A chosen density of states near the Fermi level for CoGe2 (rutile), reached by varying the biaxial strain in the (001) plane

The target for CoGe2 (rutile) is a density of states near the Fermi level of 0.520 states/eV per atom, within 0.010 states/eV per atom. The setting to find is the biaxial strain in the (001) plane, and r2SCAN calculations in GPAW 26.7.0 are used for it. The available settings are 0, +1, +2 and +3 %, and no others.

A first run at +1 % comes out at 0.462 states/eV per atom. That is too low. One run alone does not tell which way to go, so the next is at +3 %. It gives 0.553 states/eV per atom. The linear estimate from the last two runs is about +2.3 %. The closest available setting is +2 %, and it gives 0.500 states/eV per atom. The search ends without a match. The target of 0.520 states/eV per atom falls between the results for +2 % and +3 %, two neighbouring settings, and neither result is close enough. +2 % comes nearest with 0.500 states/eV per atom. Interpolating linearly puts the target at about +2.4 %.

Below is a summary of the runs, in the sequence they were carried out.

\begin{tabular}{lr}
\hline
strain (\%) & DOS within 0.2 eV of the Fermi level (states/eV per atom) \\
\hline
1 & 0.462 \\
3 & 0.553 \\
2 & 0.500 \\
\hline
\end{tabular}